## Mean nearest-neighbour distance of SiGeP2 (Cm) as a function of biaxial strain in the (010) plane

At which biaxial strain in the (010) plane does the mean nearest-neighbour distance of SiGeP2 (Cm) reach 2.413 Å, within 0.002 Å? Calculations with PET-OMat-S in UPET 0.3.1 answer this question. For this search, the permitted settings are 0, +1.5, +3 and +4.5 % and no others.

At 0 %, the first run gives 2.363 Å.

So far the value is too low. Since stretching a crystal usually moves its atoms apart, the next setting lies on the side that corrects this, and +1.5 % gives 2.379 Å.

The last two runs, joined by a straight line, point to about +4.7 %. Taking the nearest setting, +4.5 %, gives 2.412 Å.

Since the result falls within the tolerance of the target, the search ends.